# Selecting from films with (110) faces by work function

Calculations with PBEsol in SIESTA, one candidate at a time, look for a work function of 3.91 eV within 0.06 eV among 12 films with (110) faces.

Known mean nearest-neighbour distances of the candidates, taken from earlier calculations, are listed below.

```
candidate       crystal structure                     film  mean nearest-neighbour distance (Å)
Li2AgSn(110)                F-43m                    4.7 Å                                2.734
Ti2CuRu(110)               P4/mmm                    8.6 Å                                2.559
LaAlGe(110)                I4_1md                    7.7 Å                                2.698
PdBi2(110)                   C2/m                    8.2 Å                                2.786
PtSn4(110)                   Ccce                   11.2 Å                                2.730
LiIn(110)               CsCl type                   14.2 Å                                2.941
CoNiCu2(110)                 Pmmm                    4.1 Å                                2.348
MgPd(110)               CsCl type                    6.8 Å                                2.676
LaScAg2(110)                    –  10 Å, La at the surface                                2.904
Li3Mn2Ag5(110)                  –  11 Å, Mn at the surface                                2.678
LiScAg2(110)                    –  10 Å, Li at the surface                                2.786
Ni2AuSn(110)                    –   9 Å, Sn at the surface                                2.606
```

Previous results for films with (110) faces mostly pair a larger mean nearest-neighbour distance with a smaller work function, and candidates are chosen accordingly. LaAlGe(110) first. Its work function comes out as 3.38 eV. Since the result falls short, the next pick has a smaller mean nearest-neighbour distance: Ni2AuSn(110) at 2.606 Å, yielding 4.74 eV. A straight line through the last two results puts the target at a mean nearest-neighbour distance of about 2.662 Å. Nearest among those left is MgPd(110) (2.676 Å), giving 3.88 eV. Match found after three runs: this crystal meets 3.91 eV within tolerance.